The maximum zone-centre phonon frequency without LO shift is to be 355 cm⁻¹, within 20 cm⁻¹, for one of 11 crystals that contain tungsten. Candidates are calculated singly with PBEsol, using Quantum ESPRESSO.

The following table lists the mean nearest-neighbour distance for each candidate, taken from earlier calculations.

| candidate | structure | mean nearest-neighbour distance (Å) |
|---|---|---|
| TiWN | P3m1 | 2.073 |
| TaW2Mo | P4/mmm | 2.748 |
| AuW | CsCl type | 2.765 |
| WSe3 | ReO3 type | 2.443 |
| WN | NiAs type | 2.175 |
| W2Mo | I4/mmm | 2.722 |
| WSi2C3 | I-4m2 | 1.918 |
| Al3W2 | I4/mmm | 2.646 |
| Ba2CdWO6 | Fm-3m | 2.161 |
| TaWN | P3m1 | 2.131 |
| PtWGe2 | Heusler | 2.683 |

In earlier results for crystals that contain tungsten, the mean nearest-neighbour distance and maximum zone-centre phonon frequency without LO shift mostly move in opposite directions, a larger mean nearest-neighbour distance going with a lower maximum zone-centre phonon frequency without LO shift. This shapes the choice. The calculation for Ba2CdWO6, taken first, gives 838 cm⁻¹. Too high. We therefore take AuW, whose mean nearest-neighbour distance is larger (2.765 Å), and obtain 102 cm⁻¹. The linear estimate for the mean nearest-neighbour distance is about 2.557 Å. The nearest candidate left is Al3W2 (2.646 Å), giving 356 cm⁻¹. This crystal therefore meets the requirement, which ends the search.